Target: a volume per atom of 17.183 Å³ ± 0.020 Å³ for TiPtGe (half-Heusler). The setting varied is biaxial strain in the (111) plane, and each run is a PBEsol calculation in the unnamed plane-wave code. The available settings are limited to -1, -0.5, 0, +0.5 and +1 %.

A first calculation at 0 % returns 17.287 Å³. It is known that stretching a crystal usually gives it more volume. As the value at this point was too high, -0.5 % was chosen next and returned 17.183 Å³. That lies close enough to 17.183 Å³, and the search stops after two runs.